The effective electron mass of crystals of space group P-3m1 and the search for a wanted value

The task is to find one of 10 crystals of space group P-3m1 whose effective electron mass is 0.55 mₑ, within 0.02 mₑ. The effective electron mass is obtained from calculations with AM05 in VASP 6.6.1, made for a single candidate at a time.

The band gap of each candidate is already known from earlier calculations and is listed in the following table.

\begin{tabular}{lr}
\hline
candidate & band gap (eV) \\
\hline
AlInCu2O4 & 0.724 \\
Ba2SrCaNb2O9 & 2.890 \\
BaSrCa2Nb2O9 & 3.091 \\
GaInCu2O4 & 0.494 \\
AlGaCu2O4 & 1.405 \\
ScAlCu2O4 & 1.919 \\
SrCa3Nb2O9 & 3.011 \\
Sc3C2Cl & 0.394 \\
Cs2PtC2 & 1.155 \\
ScGaCu2O4 & 1.084 \\
\hline
\end{tabular}

The candidates are chosen with a rule drawn from earlier results for crystals of space group P-3m1, in which those with a larger band gap have mostly shown a larger effective electron mass. We begin with SrCa3Nb2O9, for which the calculation gives 0.88 mₑ. Since the result exceeds the target, we turn to a smaller band gap and take AlGaCu2O4, with 1.405 eV, which gives 0.55 mₑ. That agrees with 0.55 mₑ within the tolerance, so this crystal is the one we were looking for.